We search for the biaxial strain in the (001) plane that brings the mean nearest-neighbour distance of Li3Ag2F5 (Immm) to 2.056 Å within 0.002 Å, using PET-MAD-S 1.6 in UPET 0.3.1. We can run calculations only at -1.6, -0.8, 0, +0.8 and +1.6 %.

The first run, at 0 %, gives 2.047 Å. The current result is too low, and stretching a crystal usually moves its atoms apart. The search therefore tries +1.6 % next and obtains 2.063 Å.

From the last two runs, a linear estimate gives about +0.90 %. The closest setting is +0.8 %, and it gives 2.055 Å. The result lies within the tolerance, which ends the search after three runs.

The runs described above appear below in chronological order.

```
strain (%)  mean nearest-neighbour distance (Å)
0                                         2.047
1.6                                       2.063
0.8                                       2.055
```